Which of 11 crystals of space group Pm-3m comes to a mean nearest-neighbour distance of 3.2750 Å, give or take 0.0400 Å? To find out, LAK calculations in VASP are run for one candidate at a time.

The candidates are listed below together with their known mean atomic mass.

```
candidate  mean atomic mass (u)
Pb4Te3Se                  161.3
Ti4CN3                     30.7
Ba3SnO                    109.3
Sr3BiN                     97.2
Pb4TeSe3                  149.2
ScCo3C                     46.8
Ti3NiSi8                   35.6
Ca3BiN                     68.6
K3AuO                      66.1
K4ICl3                     48.7
Ge                         72.6
```

For crystals of space group Pm-3m, earlier calculations indicate that where the mean atomic mass is higher, the mean nearest-neighbour distance is mostly larger as well. This trend steers the search.

The crystal Ba3SnO comes first, and its mean nearest-neighbour distance turns out to be 3.0002 Å. That is too low, so a crystal with a higher mean atomic mass is chosen next: Pb4TeSe3, whose mean atomic mass is 149.2 u. It gives 3.2073 Å. To bring the result up, a crystal with a higher mean atomic mass is needed, and Pb4Te3Se, with a mean atomic mass of 161.3 u, gives 3.3040 Å. The value is close enough to the target of 3.2750 Å, so the search ends with this crystal.